The task in this entry is to find the biaxial strain in its plane at which the minimum direct gap of LaBiS2O (single layer) comes to 1.186 eV, with a tolerance of 0.004 eV. I use r2SCAN+rVV10 in VASP 6.6.1. The structures used here had been relaxed beforehand with PBE, not with the method of the calculations themselves. Calculations can be done at 0, +1, +2 and +3 % and at no other settings.

The run at 0 % comes first and gives 1.135 eV.

I began at an extreme setting, and the value came out too low. That leaves the settings on a single side, and of these I take +2 % next. The result is 1.184 eV.

This is within the tolerance, so I stop here.